The strain along [111] under uniaxial stress is varied until the calculated density of AlFe3 (Fm-3m) comes within 0.010 g/cm³ of 6.942 g/cm³. All runs use PET-OMat-S in UPET. The setting can take only the values -3.6, -2.4, -1.2 and 0 %, and no others are available for calculation.

Starting at -2.4 %, the calculation gives 7.003 g/cm³. At this stage the result was too high. It is known that stretching a crystal usually lowers its density. Accordingly, the search moved to 0 %, where the calculated value was 6.875 g/cm³. A straight line through the last two runs reaches the target at about -1.3 %. The nearest available setting, -1.2 %, gives 6.936 g/cm³. This satisfies the tolerance. In total the search comprised three runs.